Looking through crystals of space group C2/m for a given transverse speed of sound

The question is which of 14 crystals of space group C2/m has a transverse speed of sound of 3.871 km/s, within 0.090 km/s. We calculate the transverse speed of sound with SevenNet-0 in SevenNet 0.13.0, one candidate at a time. The mean atomic mass of every candidate is known in advance, so here it is.

```
candidate,mean atomic mass (u)
Zn4Te2SeS,78
ZrHfW2C4,86
Al4SnO8,27
ScTaO4,48
Li4HgGeO4,36
Cd4SiSnO8,52
MnBiS2Cl,73
ScInSi2O7,30
CaCu2Sn2,81
Zr2HfN3,67
GaInSb2,107
LuAg2RuO4,69
Cu4SiSnO8,38
HfGeO4,53
```

We can lean on what is known for crystals of space group C2/m. There, those with a higher mean atomic mass have mostly shown a lower transverse speed of sound, and this guides the choice.

For the first run we take ScTaO4 and get 2.943 km/s.

Since that's too low, we look for a lower mean atomic mass. For Al4SnO8 the mean atomic mass is 27 u, and the result is 4.290 km/s.

A straight line through the last two results puts the target at a mean atomic mass of about 34 u. Of the crystals left, Li4HgGeO4 comes nearest with 36 u, and it gives 2.640 km/s.

Using a straight line through the two latest results, we'd want a mean atomic mass of about 29 u. Among those left, ScInSi2O7 is nearest at 30 u, and its result is 3.877 km/s.

That is within the tolerance, so this crystal is the one we were looking for, found after four runs.